## Finding the biaxial strain in the (0001) plane that gives Al5GaIn2N8 (P3m1) a chosen density

Target: a density of 4.76 g/cm³ for Al5GaIn2N8 (P3m1), within 0.01 g/cm³. The setting to vary is the biaxial strain in the (0001) plane. All runs use PET-MAD-S 1.6 in UPET. Settings are fixed in advance. They are -1.6, -0.8, 0, +0.8 and +1.6 %, and runs are possible at these only.

The first run is at 0 %. It gives 4.82 g/cm³. The value so far is too high. It is known that stretching a crystal usually lowers its density. The next setting is therefore +1.6 %. It gives 4.71 g/cm³. The last two runs suggest, on a straight line, a setting of about +0.87 %. The nearest available one is +0.8 %. At +0.8 %, the value is 4.76 g/cm³. This lies within the tolerance. The search took three runs.